This search looks for the biaxial strain in the (0001) plane at which the mean nearest-neighbour distance of Zn2GeSnO6 (R3) equals 1.975 Å within 0.001 Å. Each run is a MACE-MPA-0 calculation in MACE. The available settings are 0, +0.75, +1.5 and +2.25 %. I cannot run the calculation at any other value.

Starting at +2.25 %, I get 1.994 Å. So far the result has been too high. Stretching a crystal usually moves its atoms apart, which is why I chose +0.75 % for the next run. The result was 1.981 Å. A straight line through the last two runs reaches the target at about +0.06 %. The nearest available setting is 0 %, which gives 1.975 Å. With that, the target is met and no further runs are needed.